Adjusting the pressure to reach a set lattice parameter a in HfTi3Se5O3 (Pmm2)

To establish the pressure that gives HfTi3Se5O3 (Pmm2) a lattice parameter a of 3.2111 Å (tolerance 0.0030 Å), a series of PBEsol calculations was performed with the unnamed code. Runs are available at 0, 3, 6 and 9 GPa and at no other settings.

An initial calculation at 0 GPa returned 3.2637 Å.

The next setting, 6 GPa, was selected on physical grounds: the value so far was too high, and pressure usually shortens the lattice parameters. This run gave 3.2211 Å.

Since the step did not go far enough, the next point was taken beyond it, at 9 GPa, giving 3.2096 Å.

The result is within the tolerance, and no further runs were needed. In total the search took three runs.

Interpolating between the runs, exactly 3.2111 Å would be reached at about 8.61 GPa.

The table below lists all runs described above in the order in which they were carried out.

```
pressure (GPa),a (Å)
0,3.2637
6,3.2211
9,3.2096
```